Finding a crystal with a given in-plane Young's modulus among single layers

The task was to identify, among 11 single layers, a crystal with an in-plane Young's modulus of 66.16 N/m ± 3.00 N/m. I calculated candidates one by one using MACE-MPA-0 in MACE 0.3.16. From earlier calculations I already have the mean nearest-neighbour distance for every candidate, as shown in the following table.

```
candidate	mean nearest-neighbour distance (Å)
Al2TeSe	2.562
FeI2	2.854
P	2.235
WSe2	2.554
PdTe2	2.630
HfTiTe2SeS	2.617
WMoSe4	2.555
MoSe2	2.548
PdS2	2.195
ZnIn2Se4	2.587
PdSe2	2.426
```

To choose among the candidates, I rely on earlier results for single layers, which show that those with a larger mean nearest-neighbour distance mostly have a lower in-plane Young's modulus. My first calculation was for MoSe2. It gave 99.15 N/m. Since the value exceeds the target, I took FeI2, whose mean nearest-neighbour distance is larger at 2.854 Å. The result was 23.22 N/m. A straight line through the last two results puts the target at a mean nearest-neighbour distance of about 2.681 Å. Of the remaining candidates, PdTe2 comes nearest (2.630 Å), and it gave 34.21 N/m. To bring the value up, I picked WSe2, with a smaller mean nearest-neighbour distance (2.554 Å), and got 112.20 N/m. From a straight line through the last two results, the target lies at a mean nearest-neighbour distance of about 2.599 Å. The run for ZnIn2Se4, the nearest remaining candidate at 2.587 Å, gave 65.09 N/m. With this result inside the tolerance, I have found the crystal, after five runs.